The aim is to find, among 8 films that contain nitrogen, a crystal whose ionisation energy comes to 5.092 eV within 0.030 eV. The ionisation energy of one candidate at a time is calculated with PBE+D3 in GPAW 26.7.0. The calculations start from crystal structures that had previously been relaxed with PBEsol. The table below shows the band gap of every candidate, as known from earlier calculations.

```
candidate      crystal structure    film  band gap (eV)
GaInN2(010)               Pmc2_1  11.7 Å           0.58
Si2N2O(110)               Cmc2_1   9.4 Å           3.67
MgGeN2(11-20)               P3m1   4.8 Å           0.94
GaAlN2(100)               Pmn2_1   9.4 Å           2.49
AlN(10-10)              wurtzite  13.5 Å           2.80
Si3N4(0001)               P6_3/m   4.4 Å           1.26
AlGaPN(010)                   Cm   7.0 Å           1.04
ZnSiN2(11-20)               P3m1   9.1 Å           1.12
```

In earlier results for films that contain nitrogen, a higher ionisation energy mostly appears together with a larger band gap, and the search used this relation to decide which candidates to calculate.

1. The search starts with GaAlN2(100), whose ionisation energy comes out at 5.872 eV.
2. To bring the value down, the search turns to AlGaPN(010), which has a smaller band gap of 1.04 eV. Its result is 4.889 eV.
3. A straight line through the last two results puts the target at a band gap of about 1.34 eV. Of the candidates left, Si3N4(0001) comes closest, with 1.26 eV, and gives 5.664 eV.
4. Drawing a straight line through the two most recent results places the target near a band gap of 1.10 eV. The nearest remaining candidate is ZnSiN2(11-20) (1.12 eV), which yields 5.113 eV.

This crystal is therefore the one the search was looking for, found after four runs.